For Al3P2N (P3m1), we search for the biaxial strain in the (11-20) plane that gives a volume per atom of 16.596 Å³, within 0.030 Å³. Each run uses r2SCAN in GPAW. We pick the answer from -1.6, -0.8, 0, +0.8 and +1.6 %, because those are the only settings we can run.

We start at 0 % and get 16.932 Å³.

So far the result is too high. We know that stretching a crystal usually gives it more volume, so the next run uses −0.8 % and gives 16.762 Å³.

Fitting a straight line to the last two runs puts the target near −1.58 %. We take −1.6 %, the closest setting, which yields 16.596 Å³.

This meets the target of 16.596 Å³ within the tolerance, which ends the search after three runs.